To find the biaxial strain in the (100) plane at which the volume per atom of Ta2O5 (Cmmm) comes to 13.980 Å³ within 0.040 Å³, we ran PET-OMAD-S calculations in UPET 0.3.1. Runs were only possible at -2, -1, 0, +1 and +2 %.

At 0 %, the first calculation gave 13.775 Å³. Because stretching a crystal usually gives it more volume and the last result was too low, the next setting followed directly: +2 %. Its run gave 14.134 Å³. Drawing a straight line through the last two results put the target near +1.1 %. The closest setting we could use was +1 %. It gave 13.953 Å³. With that, the target was met and the search was closed.